### Finding the biaxial strain in the (10-10) plane at which LaYSc2O6 (P-3m1) reaches a target minimum direct gap

Calculations with LDA in CP2K are used to locate the biaxial strain in the (10-10) plane at which LaYSc2O6 (P-3m1) has a minimum direct gap of 3.01 eV, within 0.01 eV. The crystal structures used in these calculations had previously been relaxed with PBE. Calculations are available only at 0, +1, +2 and +3 %.

Beginning at 0 %, the calculation returns 3.08 eV. A value that is too high at the extreme setting of the range leaves only one direction open. The search continued with +2 % and obtained 3.02 eV. The value falls within the tolerance, which ends the search after two runs.